Calculations with HSE06 in VASP 6.6.1 are used to find the thickness of a film with (10-10) faces at which the band gap of MgO (P6_3/mmc) comes to 4.454 eV, within 0.004 eV. All geometries had first been relaxed with PBE, a different method from the one used here. The available runs cover 9.1, 12.2, 15.2 and 18.3 Å and nothing in between.

At 18.3 Å, the first calculation yields 4.541 eV.

The search began at one boundary of the settings, where the value proved too high. Moving to the only side left, it tries 12.2 Å and finds 4.491 eV.

The last step was in the right direction but too small. Pushing on to 9.1 Å gives 4.453 eV.

This result falls inside the tolerance, and the search stops here.